Finding the strain along [100] under uniaxial stress that gives TaW2MoS8 (Pmm2) the wanted density

We looked for the strain along [100] under uniaxial stress at which the density of TaW2MoS8 (Pmm2) comes to 6.996 g/cm³, give or take 0.006 g/cm³. All runs were done with PBE+D3(BJ) in GPAW. Keep in mind that results exist only at 0, +0.8, +1.6 and +2.4 %.

We start at +2.4 %, which gives 6.957 g/cm³. The value so far is too low. Since stretching a crystal usually lowers its density, the next setting to try is +0.8 %, which gives 7.030 g/cm³.

A linear estimate from the last two runs points to about +1.55 %. We use +1.6 %, the closest setting available, and get 6.993 g/cm³. This is close enough to the target of 6.996 g/cm³, and the search ends after three runs.

Here are all the runs described above, in the order they were made.

```json
[
  {"strain (%)": 2.4, "density (g/cm³)": 6.957},
  {"strain (%)": 0.8, "density (g/cm³)": 7.030},
  {"strain (%)": 1.6, "density (g/cm³)": 6.993}
]
```